For HfTi3O8 (P2/m), the question is which biaxial strain in the (001) plane gives a mean nearest-neighbour distance of 1.9824 Å within 0.0006 Å. It is answered with PBE calculations, run in CP2K 2026.2. For this question the available settings are -1.5, -1, -0.5 and 0 %. No other values can be computed.

The search starts at 0 %, with a result of 1.9894 Å. Here the value is too high, and stretching a crystal usually moves its atoms apart. This points to -0.5 % as the next setting, which yields 1.9856 Å.

A straight line through the last two runs reaches the target at about -0.92 %. The nearest available setting is -1 %, which gives 1.9820 Å. Since this falls within the tolerance, the search is complete after three runs.